I used PW91 in SIESTA to find which of 11 crystals that contain oxygen reaches a mean nearest-neighbour distance of 1.9181 Å. The tolerance was 0.0200 Å, and each run covered one candidate.

Each candidate's mean atomic mass is already available. I list them below.

| candidate | structure | mean atomic mass (u) |
|---|---|---|
| V3GaO6 | R3 | 32 |
| GeO2 | P1 | 35 |
| RhIrO4 | Cmmm | 60 |
| HfTiO4 | P-4m2 | 48 |
| BaSrHfTiO6 | Cm | 55 |
| W2MoO9 | Cmmm | 51 |
| ZrHfO4 | Pmmn | 56 |
| ScInSi2O7 | C2 | 30 |
| Nb2O5 | I4/mmm | 38 |
| Ca2LiInO4 | P4/mmm | 33 |
| BaSrHfTiO6 | F-43m | 55 |

Earlier results tell us something about crystals that contain oxygen. When the mean atomic mass is higher, the mean nearest-neighbour distance is mostly larger too. I relied on that.

The first candidate is BaSrHfTiO6 (Cm). Its mean nearest-neighbour distance comes out as 2.1710 Å. Too high, so I picked GeO2, whose mean atomic mass is lower at 35 u. Its result is 1.7863 Å. Too low, so I picked Nb2O5, whose mean atomic mass is higher at 38 u. Its result is 1.9229 Å. That settles it, after three runs in total.